For ZnAl2SnN4 (Pm), what biaxial strain in the (001) plane gives a minimum direct gap of 1.20 eV within 0.01 eV? Calculations with r2SCAN, done in GPAW, will tell us. The available settings are -1, 0, +1 and +2 %. Any answer therefore has to be one of these values.

To start, we try 0 %, which gives 1.25 eV. The result lies above the target, but from a single run the right direction is unknown. A run at -1 % gives 1.30 eV. Assuming the result changes linearly through the last two runs, the target lies at about +1.0 %. Using the nearest possible setting, +1 %, we obtain 1.20 eV. This meets the target within the tolerance, and the search stops here. All together, three runs were made.